### Search among crystals that contain magnesium for a specified value of the density

Which of 10 crystals that contain magnesium has a density of 4.956 g/cm³, to within 0.100 g/cm³, is determined by calculating one candidate after another with PET-OMAD-S in UPET. The following table gives the known mean atomic mass of each candidate.

```json
[
  {"candidate": "Mg3ZnTeSe3", "structure": "Imma", "mean atomic mass (u)": 62.9},
  {"candidate": "MgCd5As4", "structure": "P-42m", "mean atomic mass (u)": 88.6},
  {"candidate": "NaMgVO4", "structure": "Cmcm", "mean atomic mass (u)": 23.2},
  {"candidate": "MgGa2SiN4", "structure": "I-42m", "mean atomic mass (u)": 31.0},
  {"candidate": "MgZnO2", "structure": "P-4m2", "mean atomic mass (u)": 30.4},
  {"candidate": "MgGeAsP", "structure": "I2_12_12_1", "mean atomic mass (u)": 50.7},
  {"candidate": "MgS", "structure": "P6_3mc", "mean atomic mass (u)": 28.2},
  {"candidate": "MgZr3Si4", "structure": "Imm2", "mean atomic mass (u)": 51.3},
  {"candidate": "Mg5ZnO6", "structure": "P31m", "mean atomic mass (u)": 23.6},
  {"candidate": "SrMg2", "structure": "I4/mmm", "mean atomic mass (u)": 45.4}
]
```

Earlier results for crystals that contain magnesium show that those with a higher mean atomic mass mostly have a higher density. This was used to guide the choice of candidates.

1. The search is started with MgZnO2, which gives 4.257 g/cm³.
2. As the value falls short of the target, a candidate with a higher mean atomic mass is chosen, namely SrMg2 (45.4 u), which yields 2.452 g/cm³.
3. Against the expected tendency, SrMg2 gives a value further from the target, so the mean atomic mass cannot be the sole criterion. Further calculations are performed. Since the value is too low, the search moves to a higher mean atomic mass. For MgCd5As4, with 88.6 u, 5.862 g/cm³ is obtained.
4. This result is too high, so a crystal with a lower mean atomic mass is taken next: MgZr3Si4, with a mean atomic mass of 51.3 u. It gives 4.909 g/cm³.

This crystal is thus the one sought, and no further candidates were calculated. In total, four runs were made.